# Searching crystals that contain tin for a target Debye temperature

Which of 14 crystals that contain tin has a Debye temperature of 257.05 K, within 20.00 K? The Debye temperature is calculated with PBEsol in VASP 6.6.1, one candidate at a time.

The table below lists the volume per atom of each candidate, taken from earlier calculations.

| candidate | structure | volume per atom (Å³) |
|---|---|---|
| Si5SnN8 | F-43m | 9.1 |
| Si3Sn | R-3m | 23.3 |
| Ti4Pt4Sn3Pb | P-43m | 19.7 |
| Mg8SiSn3 | Pm-3m | 24.4 |
| BaCaSn2O6 | Fm-3m | 13.5 |
| CuPdSn2 | P-3m1 | 19.0 |
| Ag3Pd3Sn2 | Pmm2 | 16.7 |
| AgPdSnSb | P3m1 | 21.4 |
| BeAg2SnS4 | I-42m | 20.5 |
| SiSn | P-6m2 | 26.9 |
| HfSnO4 | P-42_1m | 12.3 |
| Mg2SnS3 | P-3m1 | 19.6 |
| V2Sn | I4/mmm | 15.4 |
| ZrSi2SnO8 | I-4m2 | 10.8 |

Within crystals that contain tin, the Debye temperature has mostly been lower where the volume per atom is larger, according to earlier results. This rule, limited to crystals that contain tin, steers the choice of candidates.

First calculated is HfSnO4, and the result is 492.85 K. Since the result lies above the target, we turn to a crystal with a larger volume per atom. This is CuPdSn2, at 19.0 Å³, and it gives 244.63 K. This crystal meets the target of 257.05 K, and the search stops after two runs.